### A target band gap among crystals of space group P-43m

One candidate at a time, PBE calculations in ABINIT 10.8.3 give the band gap of 9 crystals of space group P-43m, until one reaches 3.33 eV within 0.10 eV. The following table lists the formation energy for each candidate, taken from earlier calculations.

| candidate | formation energy (eV/atom) |
|---|---|
| Hf3TiO8 | −3.32 |
| Hf3SnO8 | −2.93 |
| Al4Sb3As | −0.23 |
| Al4AsP3 | −0.59 |
| SiC7 | 0.42 |
| MgZn3S4 | −0.96 |
| BaNaGa3P4 | −0.14 |
| AlB3N4 | −0.95 |
| Al4As3P | −0.52 |

In crystals of space group P-43m, the band gap is mostly smaller when the formation energy is higher, as earlier results show. The search uses this trend to pick candidates.

The first run, for Al4As3P, yields a band gap of 1.39 eV. Too low. The next candidate, Hf3SnO8, has a lower formation energy of −2.93 eV/atom and gives 3.83 eV. Too high. The next candidate, MgZn3S4, has a higher formation energy of −0.96 eV/atom and gives 2.26 eV. Result of the search: no match. Over three runs, the computed values together with the search rule have placed the expected formation energy between −2.93 eV/atom and −0.96 eV/atom, and no untried candidate is in that range. The closest value obtained is 3.83 eV for Hf3SnO8.